At which thickness of a film with (010) faces does the minimum direct gap of ScAlN2 (Pmmn) reach 1.537 eV, within 0.020 eV? Calculations with PBE in FLEUR MaX-R8.1 are used to answer this question. Before these calculations, the structures were relaxed with a different method, PBEsol. Calculations are available only at the following settings: 4.4, 6.5, 8.7 and 10.9 Å.

An initial run is made at 6.5 Å, and it gives 1.242 eV. Too low, then, though one run cannot tell which way to adjust. A second run at 4.4 Å produces 1.532 eV. The value is acceptably close to 1.537 eV, and no further runs are required.